Runs with PBEsol in the unnamed plane-wave code are to find the pressure at which the minimum optical phonon frequency of TaNbC2 (R-3m) is 110.27 cm⁻¹, within 0.40 cm⁻¹. Only 0, 1.5, 3 and 6 GPa are available as settings.

Run 1, at 3 GPa, gives 112.72 cm⁻¹.

Above target, direction unknown. Second run at 0 GPa: 108.28 cm⁻¹.

By a linear estimate the target lies at about 1.3 GPa. Next run at 1.5 GPa, the nearest setting: 110.52 cm⁻¹.

This lies within tolerance. No further runs are needed.